# Which of the crystals that contain antimony has the wanted minimum direct gap?

Which of 11 crystals that contain antimony has a minimum direct gap of 1.2 eV, within 0.1 eV? We calculate the minimum direct gap with revPBE in Quantum ESPRESSO 7.5, one candidate at a time. All structures here are relaxed beforehand with PBEsol.

The mean atomic mass is known for all candidates. The table collects it.

| candidate | structure | mean atomic mass (u) |
|---|---|---|
| Al3SbAsP | Imm2 | 51.4 |
| GaSb | wurtzite | 95.7 |
| Al4Sb3As | R3m | 68.5 |
| AlInSbP | Pmm2 | 73.6 |
| Ga3SbAsP | Imm2 | 72.8 |
| Al3Sb2P | I-4m2 | 59.2 |
| AlIn2Sb3 | Imm2 | 103.7 |
| AlInSbAs | Pmm2 | 84.6 |
| YBiSbBrO4 | I4/mmm | 70.4 |
| Sn2Sb2O7 | P2_1/c | 53.9 |
| SrMg2Sb2 | P-3m1 | 76.0 |

Among crystals that contain antimony, a higher mean atomic mass mostly goes with a smaller minimum direct gap, according to earlier results. This guides our next pick.

1. We start with AlIn2Sb3, whose minimum direct gap comes out at 0.3 eV.
2. The result falls short, so we pick AlInSbAs, whose mean atomic mass is lower at 84.6 u. We obtain 0.3 eV.
3. That is too low, so we turn to a crystal with a lower mean atomic mass: Al3Sb2P, with 59.2 u. It gives 0.9 eV.
4. Too low. A lower mean atomic mass should help, so we try Al3SbAsP (51.4 u) and get 1.2 eV.

This crystal meets the requirement, and we end the search.